The question now is which of 12 crystals that contain scandium has a mean nearest-neighbour distance of 1.9731 Å, to within 0.0300 Å. I calculate the mean nearest-neighbour distance with LDA in Quantum ESPRESSO, one candidate at a time.

What I have to start with is the mean atomic mass of each candidate, listed below.

```
candidate           mean atomic mass (u)
Sc2O3 (R-3)                           28
Sc2GeTe2Se2 (Imm2)                    82
SrMgScCd (P4mm)                       67
ScMn2CrN (P4/mmm)                     44
ScPbS2 (P4/mmm)                       79
YSc2AlN4 (R3m)                        33
ScGa2InN4 (P-42m)                     44
ScAlN2 (Cm)                           25
Sc2ZrB6 (R-3m)                        27
Sc4ZnPt (C2/m)                        73
ScFeAsO (P4/nmm)                      48
ScZn (CsCl type)                      55
```

Earlier results for crystals that contain scandium show that those with a higher mean atomic mass mostly have a larger mean nearest-neighbour distance. I use this to guide my choice.

I start with ScPbS2, whose mean nearest-neighbour distance comes out at 2.7551 Å.

Too high, then. I move to ScMn2CrN, whose mean atomic mass is lower at 44 u, and get 2.0463 Å.

The result is too high. The next candidate should have a lower mean atomic mass, so I take YSc2AlN4, with 33 u, and obtain 2.1959 Å.

This goes against the rule of thumb: YSc2AlN4 takes me further from the target. So the mean atomic mass is not the whole story, and I keep going. Since the value lies above the target, I choose a crystal with a lower mean atomic mass. This is Sc2ZrB6 (27 u), which gives 2.0273 Å.

A straight line through the last two results puts the target at a mean atomic mass of about 25 u. Of the crystals left, ScAlN2 comes nearest, at 25 u, and it gives 1.9782 Å.

This is near enough to 1.9731 Å, and I take this crystal as the one sought.